Nb2WCN2 (P3m1): adjusting the strain along [0001] under uniaxial stress to reach a given mean nearest-neighbour distance

The task is to find the strain along [0001] under uniaxial stress at which Nb2WCN2 (P3m1) has a mean nearest-neighbour distance of 2.223 Å, to within 0.001 Å, using calculations with SevenNet-0 in SevenNet. The calculations in this exercise can only be run at the following settings: -1.6, -0.8, 0, +0.8 and +1.6 %.

The first calculation, at 0 %, yields 2.216 Å.

Since the value is too low and stretching a crystal usually moves its atoms apart, there is no need to test settings on the other side. The next run, at +0.8 %, produces 2.220 Å.

Fitting a straight line through the last two runs, we expect the target at about +1.40 %, so the next run is at +1.6 %, the nearest possible setting. It gives 2.224 Å.

This result is within the tolerance, which completes the search.